**A target band gap among crystals that contain arsenic**

The question now is which of 10 crystals that contain arsenic has a band gap of 1.225 eV, to within 0.030 eV. I calculate the band gap with LDA in PySCF 2.15.1, one candidate at a time. The crystal structures had been relaxed beforehand with a different method, HSE06. The following table gives the mean atomic mass of the candidates, which is known beforehand.

```
candidate,mean atomic mass (u)
ZnSiAs2 (I-42d),60.8
CdSiAs2 (I-42d),72.6
Mg3AsN (Pm-3m),32.4
ZnCdSi2As4 (I-4),66.7
Cd2SiGeAs2P2 (P1),67.2
Cd4SiGe3As4P4 (P1),69.9
BAs (zinc blende),42.9
Cd4Si3GeAs4P4 (P1),64.4
CdSiAsP (Cc),61.6
AlInAs2 (P3m1),72.9
```

Among crystals that contain arsenic, a higher mean atomic mass has mostly gone with a smaller band gap in earlier results, so I let that steer the search. My first choice is ZnSiAs2, with a result of 0.973 eV. Too low, then. I move to BAs, whose mean atomic mass is lower at 42.9 u, and get 1.216 eV. This is close enough to the target of 1.225 eV, so I stop here with this crystal after two runs.